Using PBE in GPAW, the formation energy of 11 crystals that contain vanadium is calculated one candidate at a time until one lies within 0.040 eV/atom of -1.833 eV/atom.

The mean nearest-neighbour distance of each candidate, known from earlier calculations, is listed below.

| candidate | mean nearest-neighbour distance (Å) |
|---|---|
| Ti2TaVSi4 (Pmm2) | 2.624 |
| V2GaAg4Si (R-3m) | 2.762 |
| ZrV2 (cubic Laves) | 2.751 |
| Na4VSbAs4 (I222) | 2.659 |
| VAuTe2 (P-3m1) | 2.853 |
| VMoN2 (P-3m1) | 2.110 |
| V4GeSn3H4 (P-6m2) | 2.159 |
| Ta3VS10 (P4mm) | 2.297 |
| ScHfV2Al4Sb4 (C222) | 2.788 |
| V2AsPO8 (Amm2) | 1.691 |
| NaLiNbVS6 (R3) | 2.363 |

The choice is guided by earlier results for crystals that contain vanadium, in which a larger mean nearest-neighbour distance mostly coincides with a higher formation energy. We start with Na4VSbAs4, which gives -0.337 eV/atom. The result exceeds the target. The next candidate therefore has a smaller mean nearest-neighbour distance: V2AsPO8 (1.691 Å), which gives -1.847 eV/atom. With a result inside the tolerance, this is the crystal sought, found after two runs.